We seek the pressure that brings the maximum zone-centre phonon frequency without LO shift of WSiGe (I4mm) to 356.17 cm⁻¹. The tolerance is 2.00 cm⁻¹. Calculations use PET-OMat-S in UPET. Calculations are available only at 0, 3, 6 and 12 GPa.

The first run, at 0 GPa, gives 348.59 cm⁻¹.

The search began at an end of the available settings. That result falls short of the target. The next candidate is 3 GPa, on the only side left. It yields 357.00 cm⁻¹. This is within the tolerance of the target, so the search stops.